**Matching a chosen formation energy within crystals that contain selenium**

Aim: find among 11 crystals that contain selenium one whose formation energy is −0.36 eV/atom, within 0.04 eV/atom. Candidates are run one by one with PET-MAD-S 1.6+D3(BJ) in UPET 0.3.1. From earlier work, the volume per atom of each candidate is as follows.

```
candidate    structure  volume per atom (Å³)
Sn4Se5S3            Cm                24.885
Cd3Hg2Se2S3        R3m                26.606
SnSeS             P3m1                24.387
HfPtSe4           C2/m                23.507
Mg3CdSe4            Cm                26.492
BaSrH3Se6N       P-62c                22.580
InSbTe2Se          R3m                29.742
W4Se3S5             Cm                18.949
Sb4Se3S3          C2/m                25.693
SrSbSe2F        P4/nmm                23.885
Sb2Te2Se            Cm                31.086
```

The choice is steered by earlier results for crystals that contain selenium, in which volume per atom and formation energy mostly rise together, a larger volume per atom going with a higher formation energy. The first candidate is Sb2Te2Se, and its formation energy comes out as −0.19 eV/atom. That is too high, so a crystal with a smaller volume per atom is next: InSbTe2Se, whose volume per atom is 29.742 Å³. It gives −0.35 eV/atom. That is the one. Two runs in all.